**A search over biaxial strain in the (0001) plane for a target minimum direct gap in SnC (P6_3mc)**

At which biaxial strain in the (0001) plane does SnC (P6_3mc) reach a minimum direct gap of 0.928 eV, within 0.008 eV? We determine this by PBE calculations with FLEUR. Structural relaxation was done beforehand, with PBEsol. Each run must use one of the settings -1.6, -0.8, 0, +0.8 and +1.6 %. Other settings are not available.

At 0 %, the first calculation gives 0.899 eV. Too low. To learn the direction, we make a second run at +1.6 %, which yields 0.729 eV. The last step took us further from the target. Going to the other side, at -0.8 %, gives 0.931 eV. The result is within the tolerance, which completes the search. In total we made three runs. By interpolation between the runs, the setting for exactly 0.928 eV is about -0.725 %.